A target surface energy among films with (11-20) faces

A surface energy of 1.039 J/m², to within 0.040 J/m², is wanted from among 14 films with (11-20) faces. The surface energy is worked out in UPET with PET-OMAD-S, one crystal at a time. Each candidate has a known mean nearest-neighbour distance from earlier calculations. They are as follows.

| candidate | crystal structure | film | mean nearest-neighbour distance (Å) |
|---|---|---|---|
| TaMoCN(11-20) | P-6m2 | 7.2 Å | 2.05 |
| Ga2CS(11-20) | R3m | 10.5 Å | 2.03 |
| AlTlSeS(11-20) | R3m | 7.3 Å | 2.53 |
| Al2SbAs(11-20) | P3m1 | 6.3 Å | 2.49 |
| Cd4SeS3(11-20) | P3m1 | 8.5 Å | 2.49 |
| NaScTeS(11-20) | R3m | 6.0 Å | 2.63 |
| InAs(11-20) | wurtzite | 8.5 Å | 2.61 |
| Al3Ir(11-20) | P6_3/mmc | 8.6 Å | 2.48 |
| Sn3TeSe2(11-20) | P-3m1 | 6.5 Å | 2.90 |
| ZnSiSb2(11-20) | R3m | 10.7 Å | 2.55 |
| MoN(11-20) | WC type | 8.5 Å | 2.10 |
| In2AsP(11-20) | R3m | 4.2 Å | 2.54 |
| GaAs(11-20) | wurtzite | 4.1 Å | 2.40 |
| ZrWN2(11-20) | P-6m2 | 5.5 Å | 2.11 |

Among films with (11-20) faces, a larger mean nearest-neighbour distance has mostly gone with a lower surface energy in earlier results. The search uses this as a guide, within films with (11-20) faces.

The first candidate is MoN(11-20), with a surface energy of 2.081 J/m². Above the target, so the search moves to a larger mean nearest-neighbour distance. InAs(11-20), with 2.61 Å, gives 0.473 J/m². A straight line through the two latest results meets the target at a mean nearest-neighbour distance of about 2.43 Å. GaAs(11-20) (2.40 Å) is the nearest still untried, and it gives 0.534 J/m². Below the target, so the search moves to a smaller mean nearest-neighbour distance. ZrWN2(11-20), with 2.11 Å, gives 1.059 J/m². This crystal is the one sought. The search is complete after four runs.